Among 11 crystals of four elements, a crystal with an elastic constant C12 of 240.28 GPa, within 8.00 GPa, is sought. Candidates are calculated one after the other with MACE-MPA-0 in MACE.

The following table lists the volume per atom of the candidates, taken from earlier calculations.

```
candidate    structure  volume per atom (Å³)
NiPdRh4S8        F-43m                17.073
HfW2MoN4         P-3m1                10.550
Al3B2Sb2As3        R3m                21.572
LaYSc2O6          P3m1                13.255
TiCuPtMo9         P4mm                15.549
LaScB4C4          P4/m                10.284
LaLuY2O6          P3m1                14.222
AlGa3In4P8        P3m1                23.711
YZnAlPd          F-43m                18.424
Zn2Fe6BN        P4/mmm                11.056
TiVMo2N4          P3m1                 9.688
```

Earlier results for crystals of four elements show that those with a larger volume per atom mostly have a lower elastic constant C12. This trend is used to guide the choice of candidates.

A first calculation was made for Al3B2Sb2As3, giving 54.75 GPa. Since the result was too low, Zn2Fe6BN was chosen next for its smaller volume per atom of 11.056 Å³. A value of 118.65 GPa was obtained. To bring the result up, a candidate with a smaller volume per atom is needed. The next calculation is for TiVMo2N4, with a volume per atom of 9.688 Å³, and gives 234.87 GPa. This crystal is therefore taken to be the one sought, and the search is concluded after three runs.